This search goes through 13 crystals of the NiAs type to find one with a longitudinal speed of sound of 4.7 km/s, within 0.2 km/s. The longitudinal speed of sound is calculated with r2SCAN in the unnamed code, one candidate at a time.

Before starting, here is the mean atomic mass of each candidate, which is already known.

```
candidate  mean atomic mass (u)
NiGe                       65.7
BaO                        76.7
WN                         98.9
IrPb                      199.7
MoP                        63.5
ZrTe                      109.4
MoAs                       85.4
ScS                        38.5
NbAs                       83.9
AuPb                      202.1
RhPb                      155.1
SiPb                      117.6
NiSe                       68.8
```

Here a trend helps: among crystals of the NiAs type, a higher mean atomic mass mostly goes with a lower longitudinal speed of sound, according to earlier results. This guides which candidate to try next.

To start, we calculate RhPb and obtain 3.8 km/s.

Because the result is too low, we choose SiPb, whose mean atomic mass of 117.6 u is lower. Its result is 3.2 km/s.

Contrary to expectation, SiPb moved the result away from the target. The mean atomic mass alone does not decide the outcome, and the search goes on. Because the result is too low, we choose NiSe, whose mean atomic mass of 68.8 u is lower. Its result is 4.6 km/s.

The result for NiSe is 4.6 km/s, close enough to 4.7 km/s, so the search ends after three runs.